Runs in SIESTA 5.4.2 with PBE+D3(BJ) are used to find the biaxial strain in the (0001) plane at which the volume per atom of MgCdTeS (P3m1) comes to 29.055 Å³, to within 0.060 Å³. No setting other than 0, +1, +2 and +3 % can be run.

At 0 %, the first calculation gives 28.930 Å³. So far the result is too low. It is known that stretching a crystal usually gives it more volume. The search therefore moves to +2 %, which gives 29.523 Å³. The target lies between the results at 0 % and +2 %, so the next run is at +1 %. It gives 29.234 Å³. The results for 0 % and +1 % lie on either side of 29.055 Å³. These are adjacent settings, so there is nothing left to try, and neither is within the tolerance. Of the two, 0 % comes closer with 28.930 Å³. Interpolating linearly gives about +0.4 % for the target.